# Matching a target band gap within a set of crystals that contain cadmium

Which of 11 crystals that contain cadmium has a band gap of 0.29 eV, within 0.05 eV? We calculate the band gap one candidate at a time with r2SCAN+D4 in VASP 6.6.1. Before these calculations, all structures had been relaxed with r2SCAN.

For every candidate, the mean atomic mass is already known and listed here.

```
candidate	structure	mean atomic mass (u)
CaCdAu2	Heusler	136.61
CdAs2	I4_122	87.42
Mg2ZnCd2O5	Cm	41.88
Mg3Zn2CdTe6	P3m1	90.14
Mg2Zn2CdO5	Imm2	37.18
Zn2Cd9HgS12	Cm	71.99
CdS	rock salt	72.23
Mg5Cd6HgTe6S6	P31m	81.44
ZnCd3Se4	P2_1	89.81
MgZnCd2Se4	Amm2	78.80
HgCdTe2	Pmc2_1	142.05
```

Earlier results give us a hint for crystals that contain cadmium. Those whose mean atomic mass is higher mostly have a band gap that is smaller, so we pick candidates with that in mind.

Our first calculation is for CdAs2, and it gives a band gap of 0.62 eV.

We need to come down, so we try a higher mean atomic mass: Mg3Zn2CdTe6 at 90.14 u, which gives 1.63 eV.

The rule of thumb does not hold for Mg3Zn2CdTe6, whose result moved away from the target. Other factors besides the mean atomic mass matter, so we carry on. With the result above the target, the next choice is HgCdTe2, which has a higher mean atomic mass of 142.05 u. Its result is 0.32 eV.

With this result within the tolerance, we have found our crystal after three runs in total.